# The surface energy of films that contain tungsten and the search for a target value

The question in this part is which of 11 films that contain tungsten has a surface energy of 2.66 J/m², within 0.05 J/m², where the surface energy is calculated for one candidate at a time with PBE in VASP 6.6.1.

The mean nearest-neighbour distance of each candidate is already known from earlier calculations and is listed in the table below.

```
candidate      crystal structure    film  mean nearest-neighbour distance (Å)
AlWCN(11-20)                P3m1   4.7 Å                               1.9048
TiNi4W(100)                 C2/m  11.7 Å                               2.5410
W2MoSi6(001)                Immm   9.7 Å                               2.5715
MgW(100)                    Cmmm   8.4 Å                               2.6969
WSi2(110)                 I4/mmm   6.9 Å                               2.5406
WMoSi3Ge(110)               P4mm   4.6 Å                               2.5459
AlW2Si3(110)                P4mm   4.6 Å                               2.5613
TiWO4(100)                 I-4m2   5.9 Å                               1.8711
WMo2(001)                   Fmmm   6.7 Å                               2.6812
RuWO4(100)                  Cmmm   3.4 Å                               1.9352
CrW4(0001)                  R-3m   9.0 Å                               2.5655
```

Among films that contain tungsten, previous results suggest that when the mean nearest-neighbour distance is larger, the surface energy is mostly higher too, so this relation was used to select candidates. The search begins with WMo2(001), for which the calculation gives 2.91 J/m². As this is too high, a crystal with a smaller mean nearest-neighbour distance was needed, so AlW2Si3(110) (mean nearest-neighbour distance of 2.5613 Å) came next and gave 2.07 J/m². Because the last result is too low, W2MoSi6(001) was taken next, as its mean nearest-neighbour distance of 2.5715 Å is larger, and the calculation gives 2.69 J/m². As this falls within the allowed deviation from 2.66 J/m², this crystal is the one that was sought, and the search stopped here.